### Finding the right share of Zn replaced by Mg for a target formation energy of Zn2CdO3 (Cm)

We want to find the share of Zn replaced by Mg at which Zn2CdO3 (Cm) has a formation energy of -1.7991 eV/atom, to within 0.0400 eV/atom. The calculations use RPBE in SIESTA 5.4.2. Only the settings 0, 25, 50, 75 and 100 % can actually be computed here.

Our first calculation is at 100 %, and it gives -1.9922 eV/atom. We started at the edge of the range and landed too low. From here the search can only go one way, so we try 50 %. This gives -1.6305 eV/atom. Drawing a straight line through the last two results, we expect the target at about 73 %. At 75 %, the nearest setting we can use, the result is -1.8130 eV/atom. This is within the tolerance, and no further runs are needed.